# Which biaxial strain in the (001) plane gives GaIn2As3 (I-4m2) the density we want?

Using PET-OMat-S in UPET, I look for the biaxial strain in the (001) plane at which the density of GaIn2As3 (I-4m2) equals 5.29 g/cm³, within 0.01 g/cm³. You can choose among -2.4, -1.6, -0.8 and 0 %, since these are the settings at which runs can be done.

My first run, at 0 %, gives 5.24 g/cm³. With the value too low, I look at what we know: stretching a crystal usually lowers its density. This points me to -1.6 %, and that run gives 5.33 g/cm³. A straight line through the last two runs reaches the target at about -0.89 %. The nearest setting available is -0.8 %, and it gives 5.29 g/cm³. That is within the tolerance, which ends the search.